We ask which of 11 crystals that contain phosphorus has a minimum direct gap of 0.819 eV, within 0.050 eV, and calculate the minimum direct gap one candidate at a time with PBE+SOC in GPAW. The crystal structures stem from an earlier PBE relaxation. The table lists the mean atomic mass of each candidate, which is already known.

```
candidate          mean atomic mass (u)
GaAlP2 (R3m)                       39.7
AlGa2P3 (P3m1)                     43.2
Al2In2SbAs2P (Pm)                  73.3
Ga3As2P (P3m1)                     65.0
Al4SbAsP2 (P-42m)                  45.8
GaAlP2 (Pmc2_1)                    39.7
Ga4As3P (I-42m)                    66.8
Ga2AsP (P-4m2)                     61.3
Al2GaAs2P (Imm2)                   50.8
AlGaInP3 (P3m1)                    50.7
Ga3AsP2 (Imm2)                     57.7
```

Among crystals that contain phosphorus, a higher mean atomic mass mostly goes with a smaller minimum direct gap, according to earlier results. The search uses this to pick the next candidate.

For Ga4As3P, the first candidate, we obtain a minimum direct gap of 0.461 eV. The value falls short, so we move to Ga2AsP, with a lower mean atomic mass of 61.3 u. It returns 0.785 eV. This crystal is the one the search looks for, so it ends here.